Finding the biaxial strain in the (001) plane that gives BaSrTi2O6 (P4mm) a target minimum direct gap

Which biaxial strain in the (001) plane gives BaSrTi2O6 (P4mm) a minimum direct gap of 2.49 eV, to within 0.03 eV? Runs with rSCAN in VASP settle the question. For this task, you pick your runs from -1.5, 0, +1.5 and +3 % and from nothing else.

The first run, at +3 %, gives 2.27 eV.

The first value is too low, and the setting behind it already lies at the edge of the range. The remaining candidates all lie on one side, and 0 % comes next. It yields 2.56 eV.

The target lies between the results at 0 % and +3 %, so the next run uses +1.5 %, between the two. It gives 2.40 eV.

No setting reaches the target of 2.49 eV. The neighbouring settings 0 % and +1.5 % give results on either side of it, but neither lies within the tolerance. The closer one is 0 %, with 2.56 eV. A straight line between the two results crosses the target at about +0.7 %.

Here are all the runs so far, listed in the order in which they were done.

```
strain (%)  minimum direct gap (eV)
3                              2.27
0                              2.56
1.5                            2.40
```